### Identifying a candidate with the required elastic constant C33 among crystals of space group R-3m that contain nitrogen

The aim is to find which of 11 crystals of space group R-3m that contain nitrogen has an elastic constant C33 of 314.53 GPa, to within 9.00 GPa. The elastic constant C33 is calculated for one candidate at a time with PET-OMat-S in UPET 0.3.1. The mean nearest-neighbour distance of each candidate is known from earlier calculations and is listed below.

| candidate | mean nearest-neighbour distance (Å) |
|---|---|
| GaInN2 | 2.21 |
| Ti4NbN5 | 2.13 |
| Zr2Hf2NbN5 | 2.25 |
| YAl4N5 | 2.10 |
| ZrGeN2 | 2.31 |
| LiTaN2 | 1.93 |
| Ce2AsN | 2.67 |
| RuMoN2 | 2.15 |
| Sc4GaN5 | 2.23 |
| TiNb3N4 | 2.19 |
| HfSi5N8 | 1.85 |

For crystals of space group R-3m that contain nitrogen, previous results indicate that the elastic constant C33 is mostly lower where the mean nearest-neighbour distance is larger, and the search makes use of this.

The first candidate is YAl4N5, whose elastic constant C33 comes out at 521.99 GPa. Since the result is above the target, Ce2AsN is chosen next for its larger mean nearest-neighbour distance of 2.67 Å. Its result is 156.72 GPa. The value falls short of the target, so the next candidate should have a smaller mean nearest-neighbour distance. ZrGeN2, at 2.31 Å, gives 256.47 GPa. Linear estimate from the last two results: mean nearest-neighbour distance about 2.10 Å. Closest remaining candidate: Ti4NbN5, at 2.13 Å. Result: 424.66 GPa. A straight line through the two most recent results gives an estimated mean nearest-neighbour distance of 2.25 Å for the target. Zr2Hf2NbN5, whose mean nearest-neighbour distance of 2.25 Å is the nearest available, gives 374.36 GPa. No crystal meeting the requirement was identified. The results gathered so far, together with the selection rule, indicate a mean nearest-neighbour distance in the range 2.25 Å to 2.31 Å. There is no untried candidate in that range. Of the crystals examined, ZrGeN2 came nearest, at 256.47 GPa.